To find the biaxial strain in the (0001) plane that brings the mean nearest-neighbour distance of Na2HCl (R-3m) to 2.631 Å within 0.002 Å, runs with PET-MAD-S 1.6 in UPET are made at several settings. Runs could be performed at 0, +1, +2 and +3 % and at no other settings.

To begin with, a run at 0 % gives 2.601 Å.
Here the value was too low, and stretching a crystal usually moves its atoms apart. The next setting chosen on that basis was +2 %, giving 2.631 Å.
The result falls within the tolerance, which concluded the search.